We look for a crystal with a mean nearest-neighbour distance of 2.5108 Å, within 0.0300 Å. There are 12 crystals that contain tin to choose from. Each candidate is calculated on its own, with SevenNet-l3i5 in SevenNet. We already know the mean atomic mass of all candidates. The table gives it.

```
candidate    structure  mean atomic mass (u)
CoRu2Sn          Pm-3m                 94.95
SrHf2SnO6         Amm2                 65.93
Zr2SnPb3O9        Amm2                 71.12
Ge5Sn             P3m1                 80.31
BaSrHfSnO6      P4_2/m                 61.81
FeCu2SnS4         Fmm2                 53.74
Mg2ZrSnO6       P4/mmm                 35.45
Pt3Sn       Cu3Au type                175.99
Cu2AuSn          F-43m                110.69
PtSn3Se2S6          C2                 75.13
TaGeSnC           P3m1                 96.08
BaSrTiSnO6      P4/mmm                 48.75
```

This rule holds for crystals that contain tin in earlier results: if the mean atomic mass is higher, the mean nearest-neighbour distance is mostly larger too. It guides the search.

First we calculate SrHf2SnO6. Its mean nearest-neighbour distance is 2.1220 Å. This is too low. So we pick a crystal with a higher mean atomic mass: Cu2AuSn, with 110.69 u. It gives 2.7795 Å. A linear estimate from the last two results gives a mean atomic mass of about 92.40 u. Among the crystals left, CoRu2Sn is nearest, at 94.95 u. It gives 2.6054 Å. The linear estimate for the mean atomic mass is about 86.40 u. No crystal left matches it exactly. Ge5Sn comes closest with 80.31 u and gives 2.5232 Å. This matches the target of 2.5108 Å. The search ends here.